I look for an ionisation energy of 5.02 eV, within 0.08 eV, among 13 films that contain sodium. The calculations are done with PBEsol in Quantum ESPRESSO 7.5, one crystal at a time.

From earlier calculations I already know the band gap of each candidate:

| candidate | crystal structure | film | band gap (eV) |
|---|---|---|---|
| Na4TlBrCl4(11-20) | R-3m | 6.1 Å | 2.8 |
| Na2HCl(11-20) | – | 7 Å, Cl at the surface | 3.3 |
| NaLiAsPN4(100) | I-4 | 9.9 Å | 1.3 |
| Na2PS3(110) | C2/m | 5.6 Å | 2.9 |
| CsNa3O2(100) | C2/m | 20.1 Å | 1.3 |
| Na2PtH6(110) | Fm-3m | 10.2 Å | 3.5 |
| Na2SO4(010) | Fddd | 4.9 Å | 4.6 |
| Na2LiSbO4(11-20) | P-6m2 | 3.6 Å | 0.2 |
| NaHO(010) | P2_1/m | 10.1 Å | 2.6 |
| NaNO2(100) | Imm2 | 3.5 Å | 2.8 |
| NaAgCl2(110) | P4/mmm | 11.0 Å | 1.4 |
| NaAlO2(11-20) | R-3m | 5.7 Å | 3.7 |
| NaGeNO(100) | Pca2_1 | 14.0 Å | 2.3 |

Earlier results for films that contain sodium show that those with a larger band gap mostly have a higher ionisation energy. I use this to guide my choice.

1. The first candidate is Na2LiSbO4(11-20). It gives 4.29 eV.
2. The result is too low. The next candidate should have a larger band gap, so I take NaLiAsPN4(100), with 1.3 eV, and obtain 4.52 eV.
3. From a linear estimate based on the last two results, the target should lie near a band gap of 3.7 eV. The closest remaining candidate is NaAlO2(11-20) (3.7 eV). It gives 5.66 eV.
4. Drawing a straight line through the two latest points, I expect the target at a band gap of about 2.4 eV. I take NaGeNO(100), at 2.3 eV, the nearest one left, and obtain 5.59 eV.
5. The result is too high. The next candidate should have a smaller band gap, so I take NaAgCl2(110), with 1.4 eV, and obtain 5.07 eV.

This is close enough to the target of 5.02 eV, so I stop here with this crystal after five runs.